My aim was to find the biaxial strain in the (0001) plane for which the density of states near the Fermi level of MgSiAs2 (R-3m) comes to 0.469 states/eV per atom with an accuracy of 0.005 states/eV per atom. I did this with rSCAN in VASP. The settings available to me were 0, +1, +2 and +3 %, and no others.

For a starting point I chose 0 %. This gave 0.369 states/eV per atom. Since I had started at one end of the range and the result was too low, I could only move in one direction. I chose +2 % next, and it gave 0.437 states/eV per atom. The straight line through the two most recent points meets the target at about +2.9 %, so I chose +3 % as the nearest possible setting. This gave 0.472 states/eV per atom. Since this lies within the tolerance, I took it as the final result and stopped.